The aim of this search is the biaxial strain in the (10-10) plane that brings the density of Al2CoCu (R3m) to 5.366 g/cm³ within 0.010 g/cm³. All runs use PBE in VASP. I can only run calculations at the following settings: 0, +1, +2 and +3 %.

At 0 % I get 5.444 g/cm³. The value so far was too high. Since stretching a crystal usually lowers its density, I moved to +2 %, on the side this points to, and obtained 5.340 g/cm³. Between 0 % and +2 % the value must pass the target, so I calculated at +1 % next and got 5.394 g/cm³. I end this search without a setting that fits. The results for the neighbouring settings +1 % and +2 % lie on either side of 5.366 g/cm³, yet both fall outside the tolerance. I report +2 % as the closest, with 5.340 g/cm³, and note that a straight line between the two results would reach the target at about +1.5 %.